The target is a formation energy of -0.6299 eV/atom within 0.0700 eV/atom. Candidates are 11 crystals of space group I4mm, calculated successively with SevenNet-0 in SevenNet. The table gives the known mean atomic mass of every candidate.

| candidate | mean atomic mass (u) |
|---|---|
| CuAg2Mo2 | 94.2 |
| In2Ni3Pd | 85.4 |
| TaWMo | 153.6 |
| LaAl3Au | 83.4 |
| SnPbSeO2 | 87.4 |
| Ba3SrZr2Pb2O12 | 64.4 |
| TaSiGe | 93.9 |
| LaIn2SiGe | 93.9 |
| SnPbSO2 | 78.0 |
| TiSnPb2O6 | 67.7 |
| SnPbTeO2 | 97.1 |

Guided by earlier results, in which crystals of space group I4mm with a higher mean atomic mass mostly show a higher formation energy, the search proceeds accordingly. First, SnPbSO2 is calculated: -0.8605 eV/atom. The result falls short of the target. Next is In2Ni3Pd, with a higher mean atomic mass of 85.4 u, which yields -0.1211 eV/atom. From a straight line through the last two points, the target lies at a mean atomic mass near 80.3 u. We calculate LaAl3Au (83.4 u) and obtain -0.6716 eV/atom. This crystal meets the target of -0.6299 eV/atom, ending the search after three runs.